The question here is at which biaxial strain in the (001) plane the density of states near the Fermi level of Ti2Cd (I4/mmm) reaches 0.614 states/eV per atom, within 0.004 states/eV per atom. I answer it with calculations using PW91 in Quantum ESPRESSO 7.5. All structures had first been relaxed using PBEsol. For reference, the settings that can be run are -0.8, 0, +0.8 and +1.6 %. Values in between cannot be computed directly.

The run at 0 % comes out at 0.639 states/eV per atom.

Too high so far. Since a single run gives no direction, a second one follows at -0.8 %, with 0.615 states/eV per atom. This lies within the tolerance of the target, so the search ends here.